# Reaching a target band gap in AlBN2 (R3m) by varying the biaxial strain in the (0001) plane

The question: at which biaxial strain in the (0001) plane does the band gap of AlBN2 (R3m) reach 3.084 eV, within 0.008 eV? Calculations with LDA in Quantum ESPRESSO answer it. Runs are available only at -1, -0.5, 0, +0.5 and +1 %.

The search starts at +1 %, which gives 3.111 eV. The first run used an extreme setting. Its value is too high. Only settings on one side remain. The next run uses +0.5 %. It gives 3.078 eV. This meets the target within the tolerance. The search took two runs. To hit exactly 3.084 eV, interpolation suggests a setting of about +0.591 %.